Which of 14 single layers has an electron affinity of 4.192 eV, within 0.100 eV? The electron affinity is calculated for one candidate at a time, with PBE+D3(BJ) in Quantum ESPRESSO 7.5.

Below is the band gap of each candidate, taken from earlier calculations.

\begin{tabular}{lr}
\hline
candidate & band gap (eV) \\
\hline
Bi2S2O & 0.961 \\
Si3As2O9 & 5.296 \\
Si2CO2 & 2.691 \\
LiBrO4 & 3.203 \\
In2S3 & 1.089 \\
SiS2 & 3.276 \\
SnPb3I8 & 2.226 \\
AlHO2 & 4.279 \\
GaTe & 1.517 \\
AgSO3F & 2.349 \\
Mg2SnBr6 & 2.895 \\
SbBr3 & 2.479 \\
MgIn2Se4 & 0.831 \\
LiPH2O2 & 5.393 \\
\hline
\end{tabular}

For single layers, earlier results help. When the band gap is larger, the electron affinity is mostly smaller. The choice follows this trend.

First up: AgSO3F, with an electron affinity of 4.458 eV.

That is too high. So a crystal with a larger band gap comes next: SbBr3, whose band gap is 2.479 eV. It gives 4.187 eV.

The result matches 4.192 eV within the tolerance. The search among the crystals stops here.